Which of these 12 crystals of space group I4/mmm has a Fermi velocity of 3.63 ×10⁵ m/s, within 0.08 ×10⁵ m/s? I answered this with LDA calculations in SIESTA, one candidate after another. Before these calculations I relaxed the structures with PBE. I already have the mean atomic mass for all candidates, as follows.

| candidate | mean atomic mass (u) |
|---|---|
| CoIrRu2 | 113.3 |
| Fe2PdPt | 103.3 |
| TiAl2Rh | 51.2 |
| Ni2Pd | 74.6 |
| TiAl2Co | 40.2 |
| TiAl2Ni | 40.1 |
| Co2Au | 104.9 |
| Mn2Au | 102.3 |
| TaNbRu2 | 119.0 |
| TiAl2Ir | 73.5 |
| Ni2PdPt | 104.7 |
| Ti2Pd | 67.4 |

In earlier results for crystals of space group I4/mmm, the mean atomic mass and the Fermi velocity mostly rise together, with a higher mean atomic mass usually meaning a higher Fermi velocity. This guides my choice.

My first calculation is for CoIrRu2. The result is 4.16 ×10⁵ m/s.

That is too high, so I take a crystal with a lower mean atomic mass: Mn2Au, with 102.3 u. It gives 3.65 ×10⁵ m/s.

This crystal meets the target within the tolerance, and I stopped after two runs.